**Searching sheets that contain silicon for a given band gap**

To find which of 11 sheets that contain silicon reaches a band gap of 1.51 eV (within 0.08 eV), I calculated candidates one after the other using PBE in GPAW 26.7.0. The table below collects the mean nearest-neighbour distance of the candidates from earlier calculations.

| candidate | mean nearest-neighbour distance (Å) |
|---|---|
| SiTe2 | 2.7256 |
| Si2Sn2TeSe3S4 | 2.4647 |
| SiS2 | 2.1491 |
| SiGeSn2Se4S4 | 2.4701 |
| SiSnTe2S2 | 2.5151 |
| SiGe5As3P3 | 2.3806 |
| Cr2Si2Te5S | 2.4310 |
| Si2Sn2Te3SeS4 | 2.5006 |
| SiGeSn2Se6S2 | 2.5134 |
| SiP | 2.2825 |
| SiSe2 | 2.4853 |

To choose, I relied on what earlier results show for sheets that contain silicon: where the mean nearest-neighbour distance is larger, the band gap is mostly smaller.

I started with Cr2Si2Te5S, which gave 0.62 eV.

The value was below the target. Going to a smaller mean nearest-neighbour distance meant SiP, at 2.2825 Å, which gave 1.90 eV.

Drawing a straight line through the last two points suggests a mean nearest-neighbour distance of roughly 2.3277 Å. The closest remaining candidate is SiGe5As3P3, at 2.3806 Å, which gave 1.52 eV.

This one fits, and the search ended after three runs.